The goal is to find the strain along [010] under uniaxial stress at which the density for ZrHfTi2NbN5 (Imm2) comes to 8.285 g/cm³, within 0.009 g/cm³. I ran PBEsol calculations in VASP 6.6.1 at several settings. We can only run at -1, 0, +1 and +2 %, which means the closest match among those is the best we can report.

I started at 0 % and got 8.341 g/cm³. The value so far is too high. Since stretching a crystal usually lowers its density, the next setting to try is +1 %, which gave 8.285 g/cm³. That sits within the tolerance of the target, so no further runs are needed. Total: two runs.